# Search over the biaxial strain in the (110) plane for a target density of Ba2TiSnO6 (P4/mmm)

Using PBEsol in VASP, we searched for the biaxial strain in the (110) plane at which the density of Ba2TiSnO6 (P4/mmm) came to 6.93 g/cm³, within 0.03 g/cm³. The only settings at which runs could be carried out were -3, -1.5, 0, +1.5 and +3 %.

A first run was made at 0 %. It gave 6.67 g/cm³.

At this point the value was too low. From physics, stretching a crystal usually lowers its density. Following this, -3 % was run next and gave 6.93 g/cm³.

This result was close enough to the target of 6.93 g/cm³, and the search was stopped after two runs.